At which strain along [0001] under uniaxial stress does the band gap of SiC (P6_3mc) reach 2.05 eV, within 0.01 eV? This is answered here by calculations with PBEsol in Quantum ESPRESSO. For reference, the available settings are -0.5, 0, +0.5 and +1 %, and no others.

The search starts at +0.5 %, with a result of 2.08 eV. That lies too high. To see how the value responds, a second run follows at -0.5 %, giving 2.15 eV.

A linear estimate from the last two runs puts the target near +0.93 %. The closest setting that can be used is +1 %, and it gives 2.05 eV. With this, the target of 2.05 eV is reached within the tolerance, and no further runs are needed.